### BiSbTe3 (single layer): band gap against biaxial strain in its plane

The task is to find the biaxial strain in its plane for which the band gap of BiSbTe3 (single layer) equals 0.77 eV, allowing 0.01 eV. Runs are done with PBEsol in VASP. Only 0, +0.75, +1.5 and +3 % can be run, and nothing else is available.

First run at +3 %: 0.49 eV.

A value below the target at the end of the range leaves only one direction open. The run with +0.75 % comes next and gives 0.71 eV.

From a linear estimate the target lies at about +0.14 %. The run at 0 %, as near as is available, gives 0.77 eV.

That meets the target of 0.77 eV within tolerance. No further runs needed.